Which of the crystals of space group Cmmm has the wanted Young's modulus

Target: a Young's modulus of 57.09 GPa, within 9.00 GPa, among 12 crystals of space group Cmmm. Candidates are computed in turn with MACE-MPA-0 in MACE. The table lists the volume per atom of each candidate, as known from earlier calculations.

```
candidate   volume per atom (Å³)
ZrSiO4                     10.55
Ba2CaNb3O9                 13.90
Al8Ni6CuAg                 12.65
MgAs2O6                    10.16
TiGeO4                     10.21
Fe14CoNi                   11.83
LuNbO4                     13.10
NbIr2RuO8                  11.40
ZrV                        18.31
Al5CoNi4                   11.93
Bi4TeSO4                   19.22
Co2NiRu                    11.86
```

Since a larger volume per atom has mostly meant a lower Young's modulus for crystals of space group Cmmm in earlier results, the next candidate is picked by its volume per atom. First candidate: Fe14CoNi, with a Young's modulus of 242.33 GPa. This is too high. The next candidate should have a larger volume per atom. ZrV, at 18.31 Å³, gives 63.07 GPa. This crystal fits the target, so the search stops here.